Candidates for a target formation energy among crystals that contain magnesium

Among 15 crystals that contain magnesium, a crystal with a formation energy of -1.662 eV/atom ± 0.100 eV/atom is sought. Candidates are calculated one by one with PBEsol in VASP.

Table: volume per atom of the candidates, from earlier calculations.

| candidate | volume per atom (Å³) |
|---|---|
| MgCd3Cu8 (P-4m2) | 14.071 |
| Mg3Se2S (P-3m1) | 19.236 |
| MgInBr3 (Pnma) | 27.710 |
| MgZn2CdO4 (I-42m) | 12.817 |
| Mg8SiPb3 (Pm-3m) | 25.028 |
| CaLaMg4 (F-43m) | 27.438 |
| Mg2Pb3As3 (P4mm) | 23.667 |
| Cs2Mg2SbP (P4mm) | 31.662 |
| MgO (R-3m) | 9.405 |
| Mg3Zn3Se4S2 (Pmn2_1) | 23.041 |
| Mg3Zr2O7 (I4/mmm) | 13.103 |
| MgZn3O4 (I-42m) | 11.842 |
| MgCdO2 (Pmmn) | 11.284 |
| MgSc2ZrO6 (P4/mmm) | 12.118 |
| Mg2SiSnSb4 (I-4) | 32.166 |

Earlier results for crystals that contain magnesium show that those with a larger volume per atom mostly have a higher formation energy. This guides the choice of candidates.

First, Cs2Mg2SbP is calculated, giving -0.603 eV/atom. The value is above the target. The next candidate, Mg2Pb3As3, has a smaller volume per atom (23.667 Å³) and gives -0.016 eV/atom. The rule fails for Mg2Pb3As3, whose result is further from the target. The volume per atom is not all that counts. Since the result exceeds the target, the search turns to MgCdO2, whose volume per atom is smaller, at 11.284 Å³. Its result is -1.891 eV/atom. From the last two results, a linear estimate places the target at a volume per atom of about 12.796 Å³. The candidate nearest to this is MgZn2CdO4, with a volume per atom of 12.817 Å³. It gives -1.659 eV/atom. With a deviation from -1.662 eV/atom inside the tolerance, this crystal is the one sought.